For HfSi2O6 (C222), the strain along [010] under uniaxial stress is adjusted until the calculated volume per atom lies within 0.010 Å³ of 17.110 Å³. All runs use PBE in VASP. The set of permitted settings is restricted to -2, -1, 0, +1 and +2 %.

The first run, at 0 %, gives 17.227 Å³. The setting -2 % is chosen next, since the value so far is too high and stretching a crystal usually gives it more volume. The calculation at -2 % gives 17.110 Å³. The deviation from 17.110 Å³ is within the tolerance. The search is complete after two runs.